### Finding the biaxial strain in the (11-20) plane that gives LiO (P6_3/mmc) the wanted volume per atom

I looked for the biaxial strain in the (11-20) plane that brings the volume per atom of LiO (P6_3/mmc) to 7.698 Å³, within 0.020 Å³, using PET-OMat-S+D3(BJ) in UPET 0.3.1. For reference, the setup only allows runs at -1, 0, +1 and +2 %.

The first setting tried is 0 %, which gives 7.828 Å³.

The value so far is too high. Since stretching a crystal usually gives it more volume, the next setting to try is -1 %, which gave 7.700 Å³.

This one is inside the tolerance, which ends the search.